Among 8 crystals of the NiAs type, one is to be found whose c-axis phonon-limited resistivity at 300 K equals 17 μΩ cm within a tolerance of 1 μΩ cm. The candidates are calculated one after another, with PBEsol in the unnamed plane-wave code.

Earlier calculations provide the Drude plasma energy for every candidate, as given in the following table.

```
candidate,Drude plasma energy (eV)
LaI,2.98
PdTe,5.93
NbS,6.32
ZrS,3.76
PtSn,7.28
AuSn,7.39
NiSb,6.36
NiSn,7.02
```

Among crystals of the NiAs type, a higher Drude plasma energy has mostly been found to go with a lower c-axis phonon-limited resistivity at 300 K. The choice of candidates is guided accordingly. The search is begun with NiSb, for which 10 μΩ cm is obtained. A value below the target calls for a crystal with a lower Drude plasma energy. The choice falls on PdTe (5.93 eV), which yields 17 μΩ cm. The target of 17 μΩ cm is met by PdTe, for which 17 μΩ cm is obtained. In all, two runs were needed.